**A crystal with a given Fermi velocity among crystals that contain nickel**

Which of 10 crystals that contain nickel has a Fermi velocity of 3.61 ×10⁵ m/s, within 0.04 ×10⁵ m/s? The Fermi velocity is calculated one candidate at a time with AM05 in Quantum ESPRESSO 7.5. Structures were taken from an earlier relaxation with PBEsol. We already have the mean atomic mass for every candidate, as follows.

| candidate | mean atomic mass (u) |
|---|---|
| CoNiPt2 (R3m) | 126.9 |
| CoNiRu2 (P2/m) | 79.9 |
| FeNiPd2 (P2/m) | 81.8 |
| NiCu (WC type) | 61.1 |
| FeNiB2 (Amm2) | 34.0 |
| CrNiTe2 (P-3m1) | 91.5 |
| FeNiPt2 (P2/m) | 126.2 |
| NiCu2Sn (Heusler) | 76.1 |
| FeNi3 (Cu3Au type) | 58.0 |
| NiRhRu2 (Pmmm) | 90.9 |

For crystals that contain nickel, a higher mean atomic mass mostly goes with a higher Fermi velocity. The choice of candidate follows this.

The first candidate is NiRhRu2. Its Fermi velocity comes out at 3.28 ×10⁵ m/s. To bring the value up, a crystal with a higher mean atomic mass is chosen. This is FeNiPt2 (126.2 u), which gives 3.46 ×10⁵ m/s. This is too low. A crystal with a higher mean atomic mass is next: CoNiPt2, with 126.9 u. It gives 3.62 ×10⁵ m/s. This meets the target of 3.61 ×10⁵ m/s. The search ends here.